### P (Pm-3m): density against pressure

For P (Pm-3m), the density depends on the pressure. This search finds the pressure that gives a density of 3.77 g/cm³, within 0.01 g/cm³. The calculations are done with LDA in Quantum ESPRESSO 7.5. Only the settings 0, 2.5, 5 and 10 GPa are available for runs.

The search starts at 0 GPa. The result is 3.66 g/cm³. The current value is too low. It is known that pressure raises the density. The search therefore moves to 5 GPa, which gives 3.81 g/cm³. The last two results define a straight line. This line meets the target at about 3.7 GPa. The next run uses the nearest setting, 2.5 GPa, and gives 3.74 g/cm³. Between 2.5 GPa and 5 GPa there is no further setting to try. The target of 3.77 g/cm³ falls between their two results, but both miss the tolerance. The best available setting is 2.5 GPa, which gives 3.74 g/cm³. A linear estimate puts the target at roughly 3.6 GPa.